Selecting from films with (10-10) faces by surface energy

Target: a surface energy of 2.45 J/m², within 0.07 J/m². Candidates: 12 films with (10-10) faces. Method: r2SCAN in VASP, one candidate per run. For each candidate, the mean nearest-neighbour distance is known from earlier calculations. The values are as follows.

| candidate | crystal structure | film | mean nearest-neighbour distance (Å) |
|---|---|---|---|
| TiPdGe(10-10) | P-62m | 18.9 Å | 2.5512 |
| InAs(10-10) | wurtzite | 7.4 Å | 2.5987 |
| Pb6Te5Se(10-10) | P-3m1 | 11.7 Å | 3.0526 |
| ZnGeN2(10-10) | R-3m | 4.3 Å | 1.9288 |
| InAg3(10-10) | P-3m1 | 10.4 Å | 2.8592 |
| CdSe(10-10) | wurtzite | 14.9 Å | 2.6185 |
| NiAs(10-10) | NiAs type | 15.6 Å | 2.3886 |
| Pt2Si(10-10) | P-62m | 16.9 Å | 2.4107 |
| AlN(10-10) | wurtzite | 16.3 Å | 1.8520 |
| AlInAs2(10-10) | P-3m1 | 6.7 Å | 2.6530 |
| Cs2MgCdBr6(10-10) | P-3m1 | 6.6 Å | 2.8842 |
| Mg2Pb(10-10) | CdI2 type | 5.9 Å | 2.9577 |

Earlier results for films with (10-10) faces show that a larger mean nearest-neighbour distance mostly goes with a lower surface energy. This guides the choice. First, InAs(10-10): the surface energy is 0.48 J/m². Since the value is too low, we try AlN(10-10). Its mean nearest-neighbour distance of 1.8520 Å is smaller. The result is 2.45 J/m². This crystal matches the target of 2.45 J/m². No further candidates are needed.